**Which biaxial strain in the (001) plane brings the strain normal to the plane of InSnTe2 (P4/mmm) to a set value?**

We look for the biaxial strain in the (001) plane that brings the strain normal to the plane of InSnTe2 (P4/mmm) to 0.5 %, with a tolerance of 0.1 %. Each run uses MACE-MPA-0 in MACE 0.3.16. You can run the calculation only at -1, -0.5, +0.5 and +1 %.

The search begins at -0.5 %, which gives 0.2 %. The current value is too low. From physics we know that a crystal that is stretched in a plane usually gets thinner across it, so -1 % is the sensible next choice. It yields 0.5 %. The value is within the tolerance, and the search ends after two runs.